**Finding the strain along [010] under uniaxial stress at which HfPbO3 (Pbam) reaches a given transverse strain**

To find the strain along [010] under uniaxial stress that gives HfPbO3 (Pbam) a transverse strain of 0.298 % within 0.030 %, I ran PBE calculations in VASP. The setup allows runs at -1, -0.5, +0.5 and +1 % and at no other settings.

I started at -0.5 %, which gives 0.157 %. The value so far is too low. Since a crystal that is stretched in one direction usually shrinks across it, the next run was -1 %, which gave 0.313 %. The result is within the tolerance. The search is finished after two runs. An interpolation between the runs places exactly 0.298 % at about -0.952 %.